Searching among crystals of space group P4/mmm that contain tin for a set value of bulk modulus

The question is which of 14 crystals of space group P4/mmm that contain tin has a bulk modulus of 80.3 GPa, within 5.0 GPa. The bulk modulus is calculated one candidate at a time with MACE-MPA-0 in MACE. Earlier calculations give the mean nearest-neighbour distance for every candidate. The following table lists them.

| candidate | mean nearest-neighbour distance (Å) |
|---|---|
| RbLaSn2O6 | 2.2176 |
| GeSnSeS | 2.8500 |
| Nb3SnPb2O9 | 2.2072 |
| Sr2TiSnO6 | 2.1516 |
| NaLaSn2O6 | 2.1961 |
| SrSnPb2 | 3.5260 |
| Ni2AuSn | 2.7109 |
| Hg2Sn2Te3Se | 3.0588 |
| KLaSn2O6 | 2.2079 |
| BaNb2SnO6 | 2.2343 |
| CoPdSn4 | 2.7343 |
| Sr3Ru2SnO9 | 2.1671 |
| Mn2ReSnC | 2.1614 |
| GeSnPb2Se4 | 3.0333 |

For crystals of space group P4/mmm that contain tin, earlier results link the mean nearest-neighbour distance and the bulk modulus. Where the mean nearest-neighbour distance is larger, the bulk modulus is mostly lower. This guides the selection.

The first candidate is SrSnPb2. Its bulk modulus comes out as 33.4 GPa. The target is higher than this result. A candidate with a smaller mean nearest-neighbour distance is therefore chosen. Hg2Sn2Te3Se, at 3.0588 Å, gives 39.1 GPa. Too low, so we move to a smaller mean nearest-neighbour distance. The candidate is CoPdSn4, at 2.7343 Å. The calculation yields 79.4 GPa. This is the crystal that was looked for. No further candidates need to be checked.